## Finding the share of Cd replaced by Zn that gives K2Cd2O3 (P2_1/c) a desired band gap

We want to find the share of Cd replaced by Zn at which K2Cd2O3 (P2_1/c) has a band gap of 0.767 eV, to within 0.040 eV, using PBEsol calculations in VASP. Calculations are available only at the following settings: 0, 25, 50, 75 and 100 %.

The search opens with a run at 75 %, which gives 1.146 eV. This is too high, and from one run alone we cannot tell which way to go. A second run at 100 % gives 1.451 eV. A straight line through the last two runs reaches the target at about 44 %. The nearest available setting is 50 %, which gives 0.977 eV. Following a straight line through the previous two results leads to about 28 %, so the next run is at 25 %. It gives 0.763 eV. This is close enough to 0.767 eV to end the search, which took four runs in total.

The following table gathers the runs described in this section, arranged in the order in which they were performed.

| share replaced (%) | band gap (eV) |
|---|---|
| 75 | 1.146 |
| 100 | 1.451 |
| 50 | 0.977 |
| 25 | 0.763 |